A search among films that contain oxygen for a chosen ionisation energy

The search covered 10 films that contain oxygen, and the aim was an ionisation energy of 8.6 eV, within 0.2 eV. The ionisation energy was obtained for each candidate in turn with r2SCAN in VASP 6.6.1. The atomic positions and cells had been relaxed with PBEsol before the present calculations were made. Previous calculations supplied the band gap of all candidates, which are set out in the following table.

\begin{tabular}{lrrr}
\hline
candidate & crystal structure & film & band gap (eV) \\
\hline
ZrO2(001) & Pnma & 12.9 Å & 3.85 \\
CO2(001) & P4\_12\_12 & 5.6 Å & 6.01 \\
AlInCu2O4(11-20) & R-3m & 7.7 Å & 0.51 \\
GaInO3(10-11) & R-3 & 8.6 Å & 1.74 \\
TiGeO4(100) & Pmn2\_1 & 8.7 Å & 2.67 \\
Al2SiGeO7(010) & Cm & 7.8 Å & 3.57 \\
MgSnO2(010) & P2\_1/m & 7.0 Å & 2.05 \\
Zr3W2O10(110) & – & 7 Å, W at the surface & 0.79 \\
Cd2SnO4(010) & Pbam & 14.9 Å & 0.97 \\
Hf2SeO3(001) & – & 10 Å, Se at the surface & 2.57 \\
\hline
\end{tabular}

The selection was guided by earlier results for films that contain oxygen, in which the ionisation energy was mostly higher where the band gap was larger.

1. A first calculation, for GaInO3(10-11), gave an ionisation energy of 6.7 eV.
2. Since the result was too low, the search moved to Al2SiGeO7(010), a crystal with a larger band gap of 3.57 eV. Its value was 7.8 eV.
3. This was too low, so a crystal with a larger band gap was taken next: ZrO2(001), whose band gap was 3.85 eV. It gave 8.0 eV.
4. The value lay below the target. The next candidate therefore had a larger band gap: CO2(001), with 6.01 eV, which gave 9.5 eV.

The search concluded after four runs without identifying the crystal. The interval from 3.85 eV to 6.01 eV was where its band gap should have fallen, as judged from the results and the rule that had directed the search. None of the untried candidates had a value in that range. The closest value recorded was 8.0 eV, belonging to ZrO2(001).